At which biaxial strain in the (0001) plane does the electronic permittivity of CaMg2As2 (P-3m1) come to 9.254, within 0.007? The search answers this with PBEsol calculations in VASP. Calculations are available only at -0.8, 0, +0.8 and +1.6 %.

Run 1 is at 0 % and gives 9.152. The result is too low. A single run cannot show the direction. The next run is at -0.8 %, and it gives 9.118. The last step went the wrong way. The next run is at +1.6 %, on the other side. It gives 9.256. The tolerance is met. The search took three runs in total. The runs interpolate to about +1.569 % for a value of exactly 9.254.

The table below lists all runs described above, in the order in which they were made.

```
strain (%)  electronic relative permittivity
0                                      9.152
-0.8                                   9.118
1.6                                    9.256
```